At which pressure does the lattice parameter b of Sb2O5 (P2_1/c) come to 4.8407 Å, within 0.0020 Å? The question is addressed by calculations with r2SCAN+rVV10, carried out in the unnamed code. Because the runs were restricted to 0, 2.5, 5 and 10 GPa, intermediate settings are not considered here.

The first run, at 5 GPa, gives 4.8146 Å. Given that pressure usually shortens the lattice parameters, and that the present value is too low, the setting 2.5 GPa follows. Its result is 4.8263 Å. A straight line through the last two runs reaches the target at about −0.6 GPa. The nearest available setting is 0 GPa, which gives 4.8399 Å. That value is acceptable, and the search is complete.